# Finding the biaxial strain in the (11-20) plane that gives TaNb4N5 (P-6m2) a chosen mean nearest-neighbour distance

The target is a mean nearest-neighbour distance of 2.2349 Å for TaNb4N5 (P-6m2), with a tolerance of 0.0030 Å. Runs with MACE-MPA-0 in MACE 0.3.16 are made at different values of the biaxial strain in the (11-20) plane until it is met. No settings other than -2.4, -1.2, 0, +1.2 and +2.4 % can be run.

The initial run is made at 0 % and gives 2.2262 Å. So far the value is too low. The relevant fact is that stretching a crystal usually moves its atoms apart. Accordingly, +2.4 % is tried next. Its result is 2.2471 Å.

A linear estimate based on the two most recent runs gives about +1.0 %. The nearest setting available is +1.2 %, and the result there is 2.2361 Å. This result is within the tolerance. No further run is needed.